Using VASP with PBEsol, we look for the biaxial strain in the (001) plane at which the mean nearest-neighbour distance of SrSe (rock salt) comes to 3.085 Å, to within 0.001 Å. Runs are possible only at 0, +1, +2 and +3 %.

At +1 %, the first run gives 3.094 Å. With the value above target and no direction yet known, a run at 0 % follows and yields 3.102 Å.

From the last two results, a straight line suggests roughly +2.1 %. The nearest choice is +2 %, which gives 3.085 Å. The target of 3.085 Å is met within the tolerance, and the search is complete after three runs.